### Tuning the density of Ga2In4As3P3 (Cm) through the biaxial strain in the (001) plane

Calculations with LDA in VASP are used to find the biaxial strain in the (001) plane at which the density of Ga2In4As3P3 (Cm) comes to 5.445 g/cm³, within 0.020 g/cm³. The available runs cover -3, -1.5, 0, +1.5 and +3 % and nothing in between.

We start at 0 % and obtain 5.227 g/cm³.

It is known that stretching a crystal usually lowers its density. With the current value too low, the search moves to -3 % and obtains 5.434 g/cm³.

This result falls inside the tolerance, and the search stops here.